The question addressed here is which biaxial strain in the (10-10) plane gives AlInSbAs (P3m1) a mean nearest-neighbour distance of 2.579 Å, with a tolerance of 0.001 Å. The answer is obtained from SevenNet-0 calculations in SevenNet 0.13.0. The set of admissible settings is restricted to -0.75, 0, +0.75 and +1.5 %.

At 0 %, the starting point, the calculation returns 2.572 Å.

The present value is too low. As stretching a crystal usually moves its atoms apart, the appropriate next setting is +0.75 %. The calculation at this setting gives 2.575 Å.

From the last two points, a linear estimate puts the target at roughly +1.75 %. Using +1.5 %, the nearest available setting, the calculation gives 2.579 Å.

This value agrees with the target of 2.579 Å within the tolerance, so no further run is required.